Selecting from crystals that contain tellurium by density

Among 13 crystals that contain tellurium, we look for one with a density of 6.19 g/cm³, within 0.05 g/cm³. The density is calculated with Stillinger-Weber in LAMMPS for one candidate after another. Before any calculation, we already know the mean atomic mass of each candidate, as listed below.

| candidate | structure | mean atomic mass (u) |
|---|---|---|
| Zn4TeSeS2 | Cm | 66.5 |
| Cd2Hg5Te7 | R3m | 151.5 |
| Zn3CdTe2Se2 | Fmm2 | 90.2 |
| ZnCd3Te4 | Cm | 114.1 |
| Zn5TeSe4 | I-4m2 | 77.0 |
| ZnCdTeSe | Ima2 | 96.1 |
| Cd8Te4SeS3 | P3m1 | 99.1 |
| Zn5TeSe4 | R3m | 77.0 |
| Zn3Cd5Te8 | Cm | 111.2 |
| ZnCd4HgTe6 | Pm | 123.4 |
| Zn8Te3Se2S3 | Pm | 72.5 |
| Cd6Te5Se | P3m1 | 116.0 |
| Zn4Te3Se | P-4m2 | 90.4 |

Among crystals that contain tellurium, a higher mean atomic mass has mostly gone together with a higher density in earlier results, and this guides our choice.

1. First we calculate Cd8Te4SeS3 and find 5.57 g/cm³.
2. We fall short of the target, so the next candidate is Cd6Te5Se, with a higher mean atomic mass of 116.0 u. Its result is 5.86 g/cm³.
3. The value lies below the target. Moving to a higher mean atomic mass, we calculate ZnCd4HgTe6, whose mean atomic mass is 123.4 u, and get 6.22 g/cm³.

This crystal meets the requirement, which completes the search.